At what strain along [0001] under uniaxial stress does the transverse strain of Hf3Nb3Al2C4 (P-3m1) come to 0.363 %, within 0.030 %? To find out, we ran PBE calculations in GPAW at several settings. The settings open to us are -1.5, -0.75, +0.75 and +1.5 %, and no runs are possible in between.

Starting from −0.75 %, the result is 0.165 %.

Our current value is too low. Physics points the way here: a crystal that is stretched in one direction usually shrinks across it. Following that, we moved to −1.5 % and obtained 0.348 %. The result is within the tolerance, which completes the search after two runs.